The task is to find the share of B replaced by Al at which the Young's modulus of BP (zinc blende) reaches 307.5 GPa, within 10.0 GPa. We answer this with PET-OMAD-S calculations in UPET 0.3.1. Runs can only be done at the following settings: 0, 33.3, 66.7 and 100 %.

Starting at 66.7 %, we obtain 143.4 GPa. The value is below the target, but from a single run we cannot tell the direction. A second run at 0 % gives 313.9 GPa. That falls within the tolerance, so the search is finished.